## Solution: a crystal among crystals that contain nitrogen with a set band gap

Which of 11 crystals that contain nitrogen has a band gap of 4.235 eV, within 0.100 eV? The band gap is calculated with LDA in CP2K, one candidate at a time. All crystal structures had first been relaxed with PBE, and the calculations start from these.

Each candidate's mean atomic mass is already available, as the table shows.

```
candidate,structure,mean atomic mass (u)
CrMo7N8,Cm,52.2
Al2GaBN4,P3m1,23.8
AlBN2,P3m1,16.5
ZrTi2N3,Immm,38.2
GaAl3N4,P6_3mc,25.8
Y2ScInN4,R3m,49.2
MgSiN2,P3m1,20.1
Ti2CrN3,P-3m1,31.6
Sc3AlGaN5,R3m,30.2
Al2InN3,Pm,35.1
Sc4InN5,I4/m,36.5
```

Among crystals that contain nitrogen, a higher mean atomic mass mostly goes with a smaller band gap, according to earlier results. We use this to choose the next candidate.

1. The search starts with Sc4InN5, which gives 0.901 eV.
2. The value falls short of the target, which points to a crystal with a lower mean atomic mass. AlBN2 has 16.5 u, and its calculation gives 4.169 eV.

No further crystals need to be checked, since this one is within the tolerance of the target.